Tuning the density of LiGeBO4 (I-4) through the biaxial strain in the (001) plane

Using the unnamed code with r2SCAN+D3(BJ), we search for the biaxial strain in the (001) plane at which the density of LiGeBO4 (I-4) comes to 3.62 g/cm³ within 0.01 g/cm³. We can run calculations at -2.4, -1.2, 0, +1.2 and +2.4 %, and at no other settings.

At 0 %, the starting point, the result is 3.72 g/cm³.
It is well established that stretching a crystal usually lowers its density. With the current value too high, the sensible next choice is +1.2 %, and it yields 3.67 g/cm³.
From a linear estimate based on the last two runs, the target lies at about +2.4 %. Running at +2.4 %, the nearest available setting, yields 3.63 g/cm³.
The result falls within the tolerance, which completes the search in three runs.